The objective was a maximum zone-centre phonon frequency without LO shift of 573.45 cm⁻¹, within 10.00 cm⁻¹, from one of 10 crystals that contain scandium. Candidates were calculated one after another in SevenNet 0.13.0 with SevenNet-0. Values of mean nearest-neighbour distance for all candidates, taken from previous calculations, were as follows.

| candidate | structure | mean nearest-neighbour distance (Å) |
|---|---|---|
| KScNb2O6 | Amm2 | 2.10 |
| La2ScFeO6 | P-6m2 | 2.10 |
| Sc2InN3 | P-3m1 | 2.26 |
| ScGaAu2Se4 | P-3m1 | 2.49 |
| LuScAl2O6 | Pmma | 1.94 |
| Ba2ScBiO6 | P4/mmm | 2.28 |
| ScTaSn2O6 | P4/mmm | 2.15 |
| ScCN2F | Cmcm | 1.56 |
| ScInCu2O4 | P312 | 1.93 |
| La2ScAlO6 | Fm-3m | 2.08 |

For crystals that contain scandium, earlier results indicated that the maximum zone-centre phonon frequency without LO shift was mostly lower where the mean nearest-neighbour distance was larger. The search made use of this.

1. The first candidate was ScGaAu2Se4, with a maximum zone-centre phonon frequency without LO shift of 251.35 cm⁻¹.
2. Too low. The next candidate, Ba2ScBiO6, had a smaller mean nearest-neighbour distance (2.28 Å) and gave 528.11 cm⁻¹.
3. A straight-line estimate through the two latest results pointed to a mean nearest-neighbour distance near 2.25 Å. Among the candidates left, Sc2InN3 (2.26 Å) was closest. Its result was 569.09 cm⁻¹.

The target of 573.45 cm⁻¹ was met by Sc2InN3, at 569.09 cm⁻¹, after three runs.